Which strain along [100] under uniaxial stress gives SiO2 (C222_1) a volume per atom of 15.554 Å³, within 0.030 Å³, is determined here by calculations with Tersoff in LAMMPS. Runs could be performed at -2.4, -1.2, 0, +1.2 and +2.4 % and at no other settings.

A first calculation at +1.2 % gives 15.845 Å³. The value so far was too high. Since stretching a crystal usually gives it more volume, the next run moved to -1.2 %, which gave 15.566 Å³. The result falls within the tolerance, which concluded the search.